## A target quasiparticle mass enhancement among crystals of three elements

The aim is to find which of 9 crystals of three elements has a quasiparticle mass enhancement of 1.198 to within 0.040. Candidates are taken one at a time and calculated with PBEsol+DMFT in w2dynamics. Before these calculations, the structures were relaxed with a different method, r2SCAN+D3(BJ). DMFT describes the paramagnet at 600 K. From earlier calculations, the maximum lasting d-shell moment of each candidate is already known. The values are listed below.

```
candidate  structure  max. lasting moment of a d shell (μB)
TiTeSe        P2_1/m                                  0.092
NbSn3S8        P-3m1                                  0.379
VP2S6             R3                                  1.194
TaNbS4         P-6m2                                  0.259
VSn3Se8        P-3m1                                  1.354
PdTeSe          P3m1                                  0.038
TiNbSe        P4/nmm                                  0.080
NbSnS4          P2/m                                  0.226
Nb2S3O            Pm                                  0.190
```

Among crystals of three elements, a larger maximum lasting d-shell moment mostly goes with a larger quasiparticle mass enhancement, according to earlier results. This guided which candidate to try next.

For Nb2S3O, the first candidate, the calculated quasiparticle mass enhancement is 1.120.

The last result falls short, so we go to TaNbS4, where the maximum lasting d-shell moment is larger (0.259 μB). The calculation gives 1.096.

Against expectation, TaNbS4 took us further from the target. The maximum lasting d-shell moment is clearly not the only factor, so we keep searching. Since the value is too low, the next choice is NbSn3S8, with a larger maximum lasting d-shell moment of 0.379 μB. Its result is 1.213.

With 1.213, NbSn3S8 is within tolerance, so it is the answer. In total we needed three runs.